Looking through crystals that contain arsenic for the maximum zone-centre phonon frequency without LO shift we are after

The goal is a maximum zone-centre phonon frequency without LO shift of 226.31 cm⁻¹, within 20.00 cm⁻¹. The candidates are 10 crystals that contain arsenic. We compute them one by one using SevenNet-l3i5 in SevenNet. Each candidate comes with a known mean atomic mass. The table shows these values.

```json
[
  {"candidate": "KLi2AsO4", "structure": "I-42m", "mean atomic mass (u)": 24},
  {"candidate": "Y4AsClO4", "structure": "C2/m", "mean atomic mass (u)": 53},
  {"candidate": "InAuAs2", "structure": "P4/mmm", "mean atomic mass (u)": 115},
  {"candidate": "Al2In3As3P2", "structure": "Cm", "mean atomic mass (u)": 69},
  {"candidate": "Al2Ga2InAs5", "structure": "Imm2", "mean atomic mass (u)": 68},
  {"candidate": "Li6BiAsO8", "structure": "P2", "mean atomic mass (u)": 28},
  {"candidate": "Ti4AsC", "structure": "I-4m2", "mean atomic mass (u)": 46},
  {"candidate": "Nb4AsP3", "structure": "Pmm2", "mean atomic mass (u)": 67},
  {"candidate": "Ga7Sb2As5", "structure": "R3m", "mean atomic mass (u)": 79},
  {"candidate": "In2SbAs", "structure": "P-4m2", "mean atomic mass (u)": 107}
]
```

We can lean on earlier results for crystals that contain arsenic. In those, the maximum zone-centre phonon frequency without LO shift is mostly lower where the mean atomic mass is higher. So we pick candidates with that in mind.

First up is Al2In3As3P2, which gives 404.40 cm⁻¹. Too high. We move to In2SbAs, whose mean atomic mass is higher at 107 u. That gives 189.14 cm⁻¹. Too low. We move to Ga7Sb2As5, whose mean atomic mass is lower at 79 u. That gives 232.00 cm⁻¹. That is close enough to the target. This crystal is the one, and it took three runs to find.